Using PET-MAD-S 1.6 in UPET, we search for the share of Hg replaced by Zn at which the mean nearest-neighbour distance of MgCdHg2Te4 (Pmm2) equals 2.698 Å within 0.002 Å. At present, runs can be done only at 0, 25, 50, 75 and 100 %.

The first result, at 0 %, is 2.818 Å. Since the first run, at an extreme setting, came out too high, settings on only one side are left. Next: 25 %, giving 2.765 Å. A straight line through the last two results meets the target at about 57 %, so we run at the nearest available setting, 50 %, and get 2.715 Å.

The last step went the right way but not far enough, so the next run is at 75 %, further on. It gives 2.703 Å. The change went the right way but not far enough. Moving on to 100 % gives 2.697 Å. This is within tolerance of the target, so the search ends.